## The biaxial strain in the (100) plane that gives AlCuTe2 (I-42d) a chosen maximum zone-centre phonon frequency without LO shift

The target is a maximum zone-centre phonon frequency without LO shift of 303.4 cm⁻¹ for AlCuTe2 (I-42d), within 0.7 cm⁻¹. The setting to vary is biaxial strain in the (100) plane. Each run uses MACE-MPA-0+D3(BJ) in MACE. The settings at which a calculation may be performed are restricted to -3, -1.5, 0, +1.5 and +3 %.

A first calculation at −1.5 % gives 312.0 cm⁻¹. Too high so far. One point cannot show the trend. The next run is at +1.5 %, and it gives 306.7 cm⁻¹.

A linear estimate from the last two runs points to about +3.4 %. The run at +3 % is the nearest possible. Its value is 303.9 cm⁻¹. This result is within the tolerance. In total the search used three runs.